The aim is to find the strain along [111] under uniaxial stress at which the maximum zone-centre phonon frequency without LO shift of SiGe (zinc blende) equals 415.25 cm⁻¹ to within 0.50 cm⁻¹. I use LDA calculations carried out with CP2K. Only the settings -2, -1, 0, +1 and +2 % could be computed, so the answer has to be chosen from among them.

I start at -2 % and obtain 426.92 cm⁻¹. I began at an extreme of the setting range and obtained a value above the target. That left settings on one side only, and I continued with 0 %, which yielded 416.36 cm⁻¹. Moving on in the same direction to +2 %, since the last step fell short, I find 413.58 cm⁻¹. A linear estimate from the last two points gives about +0.8 %. I therefore run at +1 %, the nearest available setting, and get 415.04 cm⁻¹. The result agrees with 415.25 cm⁻¹ within the tolerance, which concluded the search. In total I made four runs.

Below, the runs appear in the order of their execution.

<table>
<tr><th>strain (%)</th><th>max. phonon at Γ, no LO shift (cm⁻¹)</th></tr>
<tr><td>-2</td><td>426.92</td></tr>
<tr><td>0</td><td>416.36</td></tr>
<tr><td>2</td><td>413.58</td></tr>
<tr><td>1</td><td>415.04</td></tr>
</table>